# Share of Cl replaced by I as a control on the Poisson's ratio of KCl (rock salt)

Using PBEsol in Quantum ESPRESSO 7.5, we look for the share of Cl replaced by I that brings the Poisson's ratio of KCl (rock salt) to 0.2757, allowing a tolerance of 0.0004. No settings other than 0, 25, 50, 75 and 100 % were considered in the runs.

The first run, at 25 %, gives 0.2765. The value is too high, but with only one point the direction is unclear. A run at 75 % gives 0.2840. The last step went the wrong way, so the next run is on the other side, at 0 %. It gives 0.2743. The settings 0 % and 25 % are neighbours in the available range, and the target of 0.2757 lies between their results, yet neither result falls within the tolerance. The closest is 25 %, with 0.2765. A straight line between the two results would reach the target at about 16 %.